Among crystals that contain strontium, a crystal with the right effective electron mass

One of 9 crystals that contain strontium is wanted with an effective electron mass of 0.42 mₑ, within 0.02 mₑ. Candidates are calculated one at a time with AM05, using SIESTA. The structures themselves were not optimized in this step but had already been relaxed with PBEsol.

What earlier calculations tell us about the band gap of the candidates is summarised in this table.

| candidate | band gap (eV) |
|---|---|
| SrHfO3 (Imma) | 3.96 |
| Ba3SrSn4O12 (Pmm2) | 1.01 |
| SrSnO3 (Imma) | 1.72 |
| SrSn2PbO6 (I-42m) | 1.37 |
| SrCaSn2O6 (Fm-3m) | 1.19 |
| Sr2CaTi3O9 (P4/mmm) | 1.82 |
| BaSrHfTiO6 (P4/mmm) | 1.75 |
| SrHfAl2O6 (Imm2) | 4.01 |
| SrCaZr2O6 (Fm-3m) | 3.21 |

The choice is guided by a trend seen in earlier results for crystals that contain strontium: those with a larger band gap mostly have a larger effective electron mass as well.

For BaSrHfTiO6, the first crystal tried, the result is 0.65 mₑ. The value lies above the target. A smaller band gap is needed, and Ba3SrSn4O12, with 1.01 eV, gives 0.27 mₑ. Drawing a straight line through the two latest results suggests a band gap of roughly 1.30 eV. The nearest remaining candidate is SrSn2PbO6, at 1.37 eV, which yields 0.43 mₑ. The result sits close enough to the target to settle the matter, and the search ends with this crystal after three runs.